Here we search for the share of Zr replaced by Sn that gives Zr3GeO8 (I-42m) a density of 6.170 g/cm³, within 0.080 g/cm³, using rigid-ion Morse in LAMMPS. The choice is limited to 0, 33.3, 66.7 and 100 %, the only settings at which runs can be made.

The first run, at 33.3 %, gives 6.338 g/cm³. That is too high, and one run does not show which way to go, so we try 66.7 %. It gives 6.669 g/cm³. Since the result got worse, the next run goes the other way, to 0 %, which gives 5.925 g/cm³. No setting hits the target. The neighbours 0 % and 33.3 % give results on either side of 6.170 g/cm³, but neither is within the tolerance. The closer one is 33.3 %, with 6.338 g/cm³. A straight line between the two reaches 6.170 g/cm³ at about 20 %.